At what biaxial strain in the (0001) plane does AlGaIn2N4 (P3m1) have a strain normal to the plane of 0.8 %, within 0.1 %? This is determined by calculation, using MACE-MPA-0 in MACE 0.3.16. For this study, calculations are possible at -1.6, -0.8, +0.8 and +1.6 % and at no other setting.

A first calculation at -0.8 % yields 0.4 %. It is known that a crystal that is stretched in a plane usually gets thinner across it. As the present value is too low, the next run uses -1.6 %, which returns 0.8 %. This meets the target of 0.8 % within tolerance. The search is complete after two runs.